The task is to find the pressure at which the density of Cd2Si2P3I3 (Cm) reaches 5.613 g/cm³, within 0.030 g/cm³. Calculations with rev-vdW-DF2 in VASP answer it. Only 0, 1, 2 and 4 GPa can be used. Other settings are not available for runs.

The opening run uses 0 GPa. It yields 5.010 g/cm³. So far the result is too low. Since pressure raises the density, the search moves to 1 GPa. That run gives 5.198 g/cm³. The last two runs suggest, on a straight line, a setting of about 3.2 GPa. The nearest available one is 4 GPa. At 4 GPa, the value is 5.622 g/cm³. With 5.622 g/cm³ at 4 GPa, the target of 5.613 g/cm³ is reached. That took three runs.